**Screening crystals that contain palladium by their mean nearest-neighbour distance**

The task is to pick, from 11 crystals that contain palladium, one with a mean nearest-neighbour distance of 2.469 Å, allowing 0.008 Å either way. The mean nearest-neighbour distance of each candidate is calculated with PBEsol in GPAW 26.7.0, one at a time.

The table below gives the known mean atomic mass of each candidate.

<table>
<tr><th>candidate</th><th>structure</th><th>mean atomic mass (u)</th></tr>
<tr><td>CeGa6Pd</td><td>P4/mmm</td><td>83</td></tr>
<tr><td>Pd4Se3S5</td><td>R3</td><td>69</td></tr>
<tr><td>Ga2PdPt</td><td>P4/mmm</td><td>110</td></tr>
<tr><td>PdWSi</td><td>Cm</td><td>106</td></tr>
<tr><td>HfPdGe</td><td>half-Heusler</td><td>119</td></tr>
<tr><td>PdPtS2</td><td>P-3m1</td><td>91</td></tr>
<tr><td>FeNiPdPt</td><td>P4/mmm</td><td>104</td></tr>
<tr><td>Pd4GeSn</td><td>P-6m2</td><td>103</td></tr>
<tr><td>Pd3PtGe4</td><td>Cmc2_1</td><td>101</td></tr>
<tr><td>Au3Pd3Sn2</td><td>Pmm2</td><td>143</td></tr>
<tr><td>Co2Pd</td><td>CdI2 type</td><td>75</td></tr>
</table>

Our choice was guided by earlier results for crystals that contain palladium, which show that those with a higher mean atomic mass mostly also have a larger mean nearest-neighbour distance. The first candidate is Pd3PtGe4, and its mean nearest-neighbour distance comes out as 2.484 Å. The result is above the target. Following the rule of thumb, we turn to a lower mean atomic mass and try PdPtS2 (91 u), which gives 2.495 Å. With PdPtS2, the value went the wrong way, contrary to what the rule of thumb suggests. Evidently the mean atomic mass alone does not decide the outcome. We carry on. We need to bring the value down, so the next crystal should have a lower mean atomic mass. We pick CeGa6Pd (83 u) and get 2.591 Å. The result for CeGa6Pd does not fit the rule of thumb, since it lies further from the target than before. More than the mean atomic mass must play a part, so we keep searching. We need to bring the value down, so the next crystal should have a lower mean atomic mass. We pick Pd4Se3S5 (69 u) and get 2.286 Å. If the result changes linearly with the mean atomic mass through the last two points, the target lies at about 77 u. We therefore take Co2Pd, whose mean atomic mass of 75 u is the closest left, and get 2.468 Å. So this is the crystal that was sought, and the search ends at this point.